## Selecting from crystals of space group P4/mmm by basal-plane phonon-limited resistivity at 300 K

The task is to find, among 12 crystals of space group P4/mmm, one whose basal-plane phonon-limited resistivity at 300 K equals 9.2 μΩ cm within 1.0 μΩ cm. Calculations with PBEsol in the unnamed plane-wave code are done one candidate at a time.

We begin with known results. Earlier calculations provide the Drude plasma energy of each candidate, as listed below.

```
candidate,Drude plasma energy (eV)
TaRhRu2,7.080
TaAu3,6.606
Nb2RuMo,4.393
TaMo5,7.488
InAuPd2,3.933
TiAlMo2,4.699
Ta2CuW,5.025
CuPt,6.761
VWGe4,3.517
Al3Rh2Ru,4.880
NbPtRu2,6.021
MgZr2Ti,3.736
```

The choice is guided by a trend. For crystals of space group P4/mmm, those with a higher Drude plasma energy mostly show a lower basal-plane phonon-limited resistivity at 300 K. First, CuPt is calculated. Its basal-plane phonon-limited resistivity at 300 K is 6.8 μΩ cm. The result lies below the target. We therefore turn to a crystal with a lower Drude plasma energy: TaAu3, at 6.606 eV. Its value is 9.1 μΩ cm. For TaAu3, the result of 9.1 μΩ cm is acceptable. The search is complete.